**The band gap of crystals that contain lutetium: locating a match**

The task: find, among 12 crystals that contain lutetium, a crystal whose band gap equals 3.8 eV to within 0.2 eV. SCAN calculations in VASP 6.6.1 handle one candidate at a time. A relaxation with PBE provides the crystal structures used here.

We start from the known mean atomic mass of all candidates:

```
candidate  structure  mean atomic mass (u)
LuAl2BiO6     P4/mmm                 53.39
LuTe       NiAs type                151.28
LuYIr6B4      P6/mmm                121.70
Lu2SiGeO7         Cm                 51.15
LuAl2GaO6         R3                 39.47
LuTaO4          P2_1                 69.99
LuY2Bi3O9       P31m                 74.91
LuSc2TiO6        R32                 40.87
LaLuO3          C2/m                 72.38
LuTaO4          C2/c                 69.99
Lu2YBi3O9       P31m                 80.65
Lu2TaNbO8         P2                 62.65
```

For crystals that contain lutetium, earlier results link a higher mean atomic mass mostly to a smaller band gap. We pick candidates with this in mind.

A first calculation for LuYIr6B4 yields 0.0 eV.

We need a lower mean atomic mass and take Lu2SiGeO7, with 51.15 u. It returns 4.8 eV.

Fitting a straight line to the last two results places the target at a mean atomic mass of about 65.85 u. Lu2TaNbO8, at 62.65 u, is the closest of those left, and its result is 3.9 eV.

With this the target 3.8 eV is reached, and this crystal is our answer. The search uses three runs.